**Which of the crystals that contain phosphorus has the wanted density**

The question here is which of 9 crystals that contain phosphorus has a density of 4.43 g/cm³, within 0.10 g/cm³. The density is calculated with HSE06 in VASP, one candidate at a time. The following table lists the known mean atomic mass of each candidate.

\begin{tabular}{lr}
\hline
candidate & mean atomic mass (u) \\
\hline
Cu3P (ReO3 type) & 55.40 \\
Li3PO4 (I-42m) & 14.47 \\
Ba2BiPO6 (Fm-3m) & 61.06 \\
In2BiP (P-4m2) & 117.40 \\
SrCa2PN (P4/mmm) & 42.55 \\
Li2AgPSe4 (I-42m) & 58.58 \\
CuPN2 (I-42d) & 30.63 \\
YP (rock salt) & 59.94 \\
ScCdPS (R3m) & 55.10 \\
\hline
\end{tabular}

Among crystals that contain phosphorus, a higher mean atomic mass has mostly gone with a higher density in earlier results. We use this to pick the next candidate. Starting with SrCa2PN, we obtain 3.13 g/cm³. The value lies below the target. The next candidate, Ba2BiPO6, has a higher mean atomic mass of 61.06 u and yields 7.56 g/cm³. Drawing a straight line through the last two results, we expect the target near a mean atomic mass of 47.98 u. ScCdPS, with 55.10 u, is the nearest remaining candidate and gives 3.56 g/cm³. Too low. Moving to a higher mean atomic mass, the search takes YP, at 59.94 u, which returns 4.39 g/cm³. The search therefore ends with this crystal.